## Search among crystals that contain nitrogen by band gap

This section searches 11 crystals that contain nitrogen for one with a band gap of 4.4 eV, within 0.2 eV, calculating one candidate at a time with HSE06 in VASP. Structural relaxation preceded the calculations and was done with rev-vdW-DF2.

Already available for all candidates is the mean atomic mass, listed here.

| candidate | mean atomic mass (u) |
|---|---|
| BN (P6_3/mmc) | 12.41 |
| BaCSNCl (P2_1/m) | 46.17 |
| CuBiNF (P3m1) | 76.38 |
| BN (zinc blende) | 12.41 |
| AlB2N3 (P6_3/mcm) | 15.10 |
| InPbH2N (P-6m2) | 67.61 |
| AlBN2 (P-62m) | 16.45 |
| BN (rock salt) | 12.41 |
| LiBiNF (P3m1) | 62.23 |
| AgBiNCl (R3m) | 91.58 |
| AlIn2B3N6 (P-6) | 31.09 |

Earlier results for crystals that contain nitrogen show that those with a higher mean atomic mass mostly have a smaller band gap. This guides the choice of candidates. For BN (P6_3/mmc), the first candidate, the result is 4.8 eV. This is too high, so a crystal with a higher mean atomic mass comes next: AlBN2, whose mean atomic mass is 16.45 u. It gives 3.8 eV. For AlB2N3, chosen for its lower mean atomic mass of 15.10 u after a result that was too low, the calculation gives 4.3 eV. This is the crystal that was looked for, and the search ends here.